At which strain along [110] under uniaxial stress does the uniaxial stress of Cs3AlF6 (Fm-3m) reach 0.253 GPa, within 0.020 GPa? Calculations with PET-MAD-S 1.6 in UPET 0.3.1 answer this. Runs can only be done at -1, -0.5, +0.5 and +1 %. Nothing in between is available.

A first run at -0.5 % gives a value of -0.128 GPa. We know that more stretching needs more tensile stress. With the value so far too low, the next setting to try is +1 %. It gives 0.242 GPa. This lies within the tolerance, and the search ends.